This search seeks the share of S replaced by Se for which the volume per atom of Cd2HgS3 (P3m1) equals 29.886 Å³ within 0.100 Å³. All runs are PBE calculations in VASP 6.6.1. Only the settings 0, 16.7, 66.7, 83.3 and 100 % are available for calculation.

At 100 %, the first run yields 30.175 Å³. A value that is too high at the end of the range leaves only one direction open. This was the case for the first run. The next run used 83.3 %. The calculation gave 29.513 Å³. No available setting meets the target of 29.886 Å³ within the tolerance. The target falls between the results for 83.3 % and 100 %, which are adjacent settings. Of these two, 100 % comes closest, with 30.175 Å³. Linear interpolation places the target at about 93 %.